Screening crystals of space group Fm-3m for a target density

Using the unnamed code with PBEsol, candidates from 12 crystals of space group Fm-3m are calculated one by one until one has a density of 7.41 g/cm³ within 0.20 g/cm³.

Each candidate's mean atomic mass is known in advance and listed below.

```json
[
  {"candidate": "YB12", "mean atomic mass (u)": 16.8},
  {"candidate": "Cs2NaBiF6", "mean atomic mass (u)": 61.2},
  {"candidate": "Rb2SnBr6", "mean atomic mass (u)": 85.5},
  {"candidate": "Fe3Ge", "mean atomic mass (u)": 60.0},
  {"candidate": "NiSn3", "mean atomic mass (u)": 103.7},
  {"candidate": "Be2C", "mean atomic mass (u)": 10.0},
  {"candidate": "Li3Bi", "mean atomic mass (u)": 57.4},
  {"candidate": "Rb2LiTlF6", "mean atomic mass (u)": 49.6},
  {"candidate": "LiScTl2Cl6", "mean atomic mass (u)": 67.3},
  {"candidate": "Cs2TlAsI6", "mean atomic mass (u)": 130.7},
  {"candidate": "Rb3YF6", "mean atomic mass (u)": 45.9},
  {"candidate": "CoSn3", "mean atomic mass (u)": 103.8}
]
```

The choice is guided by earlier results for crystals of space group Fm-3m: where the mean atomic mass is higher, the density is mostly higher too. A first calculation, for Rb3YF6, returns 3.52 g/cm³. That is too low, so a crystal with a higher mean atomic mass is next: NiSn3, whose mean atomic mass is 103.7 u. It gives 8.00 g/cm³. Since the result exceeds the target, Rb2SnBr6 follows, with a lower mean atomic mass of 85.5 u, and yields 4.25 g/cm³. After three runs, the search ends with no crystal found. The rule behind the search, together with the results obtained, places the wanted mean atomic mass between 85.5 u and 103.7 u. None of the remaining untried candidates lies there. Closest: NiSn3, with 8.00 g/cm³.